Finding the strain along [0001] under uniaxial stress that gives AlAg (R-3m) a target Fermi velocity

This search looks for the strain along [0001] under uniaxial stress that brings the Fermi velocity of AlAg (R-3m) to 10.207 ×10⁵ m/s within 0.004 ×10⁵ m/s, using Quantum ESPRESSO with PBE. Calculations are possible at 0, +0.8, +1.6 and +2.4 %, and at no other settings.

We start at 0 % and get 10.217 ×10⁵ m/s. With the first run at the end of the range already too high, every remaining candidate lies on one side. The workflow picks +0.8 % and obtains 10.206 ×10⁵ m/s. This meets the target within the tolerance. The search took two runs in total.